This search covers 9 crystals of space group P-3m1. The target mean nearest-neighbour distance is 1.91 Å, within 0.04 Å. Candidates are calculated one after the other with SevenNet-l3i5+D3(BJ) in SevenNet. The mean atomic mass is already known for each candidate:

| candidate | mean atomic mass (u) |
|---|---|
| Mg3Bi2 | 98 |
| CsRbSnF6 | 50 |
| Mg3As2 | 45 |
| Mg3Sb2 | 63 |
| AlGa2InO6 | 38 |
| W2Se3S | 106 |
| Lu2O3 | 80 |
| ZnAl2SnO6 | 33 |
| Zr2TiO6 | 36 |

For crystals of space group P-3m1, earlier results link mean atomic mass and mean nearest-neighbour distance. A higher mean atomic mass mostly comes with a larger mean nearest-neighbour distance. The choice below follows this.

The first candidate, AlGa2InO6, gives 1.97 Å.

Above the target. Next candidate: ZnAl2SnO6, with a lower mean atomic mass of 33 u. Result: 1.90 Å.

This is the crystal we were looking for. No further candidate is needed.